The mean nearest-neighbour distance of GeSn3O8 (Pmmm) should come to 2.018 Å, within 0.001 Å. The question is which biaxial strain in the (010) plane achieves this, and PET-OMat-S+D3(BJ) calculations in UPET settle it. Runs were possible at a fixed set of values, namely -1, -0.5, 0, +0.5 and +1 %.

At 0 %, the first calculation yields 2.010 Å. So far the value is too low. Physics tells us that stretching a crystal usually moves its atoms apart. That points the search toward +0.5 %. The run there gives 2.014 Å.

By a linear estimate, the target lies near +1.00 %. The next run uses the closest setting, +1 %. It returns 2.018 Å. This result is close enough to the target of 2.018 Å. The search is over after three runs.